To find a crystal with an ionisation energy of 5.771 eV, within 0.060 eV, among 10 films with (11-20) faces that contain phosphorus, the candidates are calculated successively with r2SCAN in GPAW. The structures used here are those obtained from a previous relaxation with PBE.

Previous calculations supply the following values of the band gap for the candidates.

| candidate | crystal structure | film | band gap (eV) |
|---|---|---|---|
| Li2Zn2AsP(11-20) | R3m | 6.2 Å | 1.0 |
| Al2GaAsP2(11-20) | P3m1 | 7.9 Å | 1.6 |
| GaInP2(11-20) | P3m1 | 8.1 Å | 2.0 |
| Li4CdP2(11-20) | R-3m | 6.6 Å | 1.1 |
| AlP(11-20) | wurtzite | 3.9 Å | 2.6 |
| AlGa2As2P(11-20) | P3m1 | 4.0 Å | 2.1 |
| CaCuP(11-20) | P6_3/mmc | 4.0 Å | 1.1 |
| In2B2SbP3(11-20) | – | 7 Å, Sb at the surface | 0.6 |
| BeGeAsP(11-20) | R3m | 9.5 Å | 0.2 |
| Li3P(11-20) | P6_3/mmc | 10.6 Å | 1.3 |

For films with (11-20) faces that contain phosphorus, earlier results suggest that a larger band gap usually accompanies a higher ionisation energy, and the candidates are chosen with this in mind.

1. The first candidate is Li2Zn2AsP(11-20), for which the ionisation energy comes out as 4.402 eV.
2. This result is too low, so a crystal with a larger band gap is taken next: AlGa2As2P(11-20), with a band gap of 2.1 eV. It gives 5.767 eV.

With this value, the crystal meets the target of 5.771 eV and the search is complete after two runs.